A screen of crystals of three elements by maximum zone-centre phonon frequency without LO shift

Which of 12 crystals of three elements has a maximum zone-centre phonon frequency without LO shift of 637.4 cm⁻¹, within 20.0 cm⁻¹? The maximum zone-centre phonon frequency without LO shift is calculated for one candidate at a time. The calculations use WC in SIESTA. The mean atomic mass is already available for all candidates. The table gives it.

```
candidate         structure  mean atomic mass (u)
LiAlO2                 R-3m                  16.5
InAgO2                 R-3m                  63.7
ZnCdSe2                P3m1                  83.9
KTiS2                 P-3m1                  37.8
LuSc2N3                Immm                  51.2
SiGeO4                 Cmmm                  27.5
CaZrO3     cubic perovskite                  35.9
AgBiS2                 R-3m                  95.2
HgPbS2                 P3m1                 118.0
MgHfN2             I4_1/amd                  57.7
Ni2AuSn               F-43m                 108.3
Al2SbAs                 R3m                  62.7
```

For crystals of three elements, earlier results link two properties. When the mean atomic mass is higher, the maximum zone-centre phonon frequency without LO shift is mostly lower. The search follows this trend. KTiS2 is calculated first. The result is 396.9 cm⁻¹. Too low. The next candidate needs a lower mean atomic mass. That is SiGeO4, at 27.5 u. Its result is 868.8 cm⁻¹. A straight line through the last two results puts the target at a mean atomic mass of about 32.6 u. Among the crystals left, CaZrO3 comes nearest, at 35.9 u. It gives 629.3 cm⁻¹. The value lies within the tolerance. The crystal we wanted has been found.